Suppose we need the lattice parameter b of NiSi (Pnma) to be 3.3310 Å, to within 0.0010 Å. At which pressure does that happen? Calculations with SevenNet-l3i5 in SevenNet can tell us. Keep in mind that runs can only be done at the following settings: 0, 3, 6 and 12 GPa.

Our first try is at 0 GPa, and it gives 3.3567 Å. So far the value is too high. Since pressure usually shortens the lattice parameters, the next setting should lie on the side this points to, so we try 3 GPa. It gives 3.3462 Å. Using a straight line through the two latest results, the estimate is about 7.3 GPa. The closest setting we can use is 6 GPa, and it yields 3.3379 Å. The last step went the right way but not far enough, so we go further, to 12 GPa. This gives 3.3304 Å. Since this lies within the tolerance, no further runs are needed. By interpolating between the runs, we estimate that exactly 3.3310 Å is reached at about 11.52 GPa.